The target is a volume per atom of 15.767 Å³ for LiZnAs (half-Heusler), with a tolerance of 0.070 Å³. The setting varied is the pressure. Each run uses r2SCAN in VASP. Calculations are available only at 0, 1.5, 3, 4.5 and 6 GPa.

Run 1 is at 0 GPa and gives 17.166 Å³.

A result that is too high calls for a change of setting. The change is chosen because pressure lowers the volume per atom. 1.5 GPa is taken next. It yields 16.764 Å³.

The change was in the right direction but too small. So the search moves on to 4.5 GPa. The value there is 16.085 Å³.

A linear estimate gives about 5.9 GPa. The run is made at 6 GPa, as close as the settings allow. The result is 15.799 Å³.

This is within the tolerance. The search ends here.

All runs are collected in the following table. They appear in the order in which they were carried out.

```
pressure (GPa)  volume per atom (Å³)
0                             17.166
1.5                           16.764
4.5                           16.085
6                             15.799
```